# Finding the strain along [001] under uniaxial stress at which ReWO6 (P4/mmm) has the volume per atom we want

Here is the question. At which strain along [001] under uniaxial stress does the volume per atom of ReWO6 (P4/mmm) reach 13.84 Å³, within 0.02 Å³? We answer it with PET-OMAD-S calculations in UPET. There are runs at 0, +1, +2 and +3 %. Those are the only settings we can use.

At 0 %, the first run gives 13.49 Å³. The value came out too low. What we know is that stretching a crystal usually gives it more volume. So +1 % is the sensible next step. It gives 13.60 Å³. Use the last two points for a linear estimate. That gives about +3.2 %. The available setting nearest to it is +3 %, with 13.84 Å³. This meets the target 13.84 Å³ within the tolerance. No more runs are needed.

Every run described above is in the next table. The rows follow the order of the runs.

| strain (%) | volume per atom (Å³) |
|---|---|
| 0 | 13.49 |
| 1 | 13.60 |
| 3 | 13.84 |